Which of 14 sheets that contain germanium has a minimum direct gap of 0.528 eV, within 0.050 eV? We answer this by calculating the minimum direct gap with rev-vdW-DF2 in VASP 6.6.1, one candidate after the other. We start from the mean nearest-neighbour distance of the candidates, taken from earlier calculations and collected in the table below.

| candidate | form | mean nearest-neighbour distance (Å) |
|---|---|---|
| Ge2Sn2Se3S | 2 layers | 2.6005 |
| GeAs | 2 layers | 2.4761 |
| GeSn2Se6 | single layer | 2.6542 |
| Ge3SnSe4 | 2 layers | 2.5941 |
| La2GeI2 | single layer | 3.1610 |
| GeSnPCl | single layer | 2.5196 |
| GeC | single layer | 1.8652 |
| GeS | 4 layers | 2.4489 |
| CdGeSe2 | single layer | 2.6064 |
| GeSnPI | single layer | 2.6482 |
| Ge2BiSbS5 | 2 layers | 2.7080 |
| Al2Ge2S5 | single layer | 2.5155 |
| GeSe | turned 180°, Ge over a hollow | 2.5637 |
| InGeSbSe4 | single layer | 2.7390 |

Among sheets that contain germanium, a larger mean nearest-neighbour distance has mostly gone with a smaller minimum direct gap in earlier results, and the search uses this to choose the next candidate.

For the first candidate, Ge2Sn2Se3S, the calculation gives 0.912 eV.

That is too high, so the next candidate has a larger mean nearest-neighbour distance: InGeSbSe4, with 2.7390 Å. It gives 0.552 eV.

This crystal therefore meets the target of 0.528 eV, and the search is complete after two runs.